One candidate at a time, AM05 calculations in SIESTA give the formation energy of 8 crystals that contain aluminium, until one reaches -0.7683 eV/atom within 0.1000 eV/atom.

Earlier calculations provide the volume per atom for the candidates as follows.

```
candidate	volume per atom (Å³)
ScAl2InO6 (Cm)	11.615
AlMoN2 (P6_3/mmc)	9.320
AlGa3H12 (R-3m)	12.459
AlCuAg2 (I-4m2)	14.751
Al2Cu2Pt (R3m)	13.574
LuAlO3 (R3c)	10.020
Al2GaInSb4 (P-4m2)	30.881
Li2AlRhO4 (P-3m1)	10.869
```

Among crystals that contain aluminium, a larger volume per atom mostly goes with a higher formation energy, according to earlier results. This guides the choice of candidates.

Calculation of AlGa3H12 comes first and gives 0.1484 eV/atom. Too high. The next candidate, AlMoN2, has a smaller volume per atom of 9.320 Å³ and gives -0.7631 eV/atom. The result is close enough to the target, and the search stops at this crystal.